At what thickness of a film with (11-20) faces does the electron affinity of LiAlO2 (R-3m) come to 2.39 eV, within 0.02 eV? To find out, we ran PBE calculations in Quantum ESPRESSO at several settings. Only the settings 4.2, 5.7, 7.1 and 8.5 Å are available for runs, so the search is limited to these.

At 5.7 Å, the first calculation yields 2.46 eV. The value is too high, and one run cannot show which direction helps, so we add a run at 7.1 Å, giving 2.39 eV. The result is within the tolerance, which completes the search after two runs.